Calculations with EAM in LAMMPS 22 Jul 2025, one candidate at a time, look for a shear modulus of 46.0 GPa within 1.0 GPa among 14 crystals of the Cu3Au type that contain silver.

Earlier calculations give the volume per atom of each candidate:

| candidate | volume per atom (Å³) |
|---|---|
| FeAg3 | 16.0 |
| Cu3Ag | 13.3 |
| Ti3Ag | 18.0 |
| MgAg3 | 18.2 |
| TiAg3 | 17.3 |
| Ag3Pt | 15.9 |
| AgPt3 | 15.1 |
| AlAg3 | 16.9 |
| AgAu3 | 16.8 |
| CoAg3 | 15.6 |
| Ag3Pb | 20.3 |
| NiAg3 | 15.9 |
| Ag3Pd | 16.3 |
| Ag3Au | 16.8 |

The search is guided by earlier results for crystals of the Cu3Au type that contain silver: where the volume per atom is larger, the shear modulus is mostly lower.

Starting with Ag3Pb: shear modulus 17.4 GPa. Since the result falls short, the next pick has a smaller volume per atom: Ag3Pd at 16.3 Å³, yielding 36.6 GPa. A straight line through the last two results gives a volume per atom of about 14.3 Å³. The nearest candidate left, AgPt3 with 15.1 Å³, gives 64.9 GPa. The result is too high, which points to a larger volume per atom. The next candidate is therefore FeAg3, with a volume per atom of 16.0 Å³, and it gives 46.6 GPa. Close enough to 46.0 GPa, so this is the crystal sought.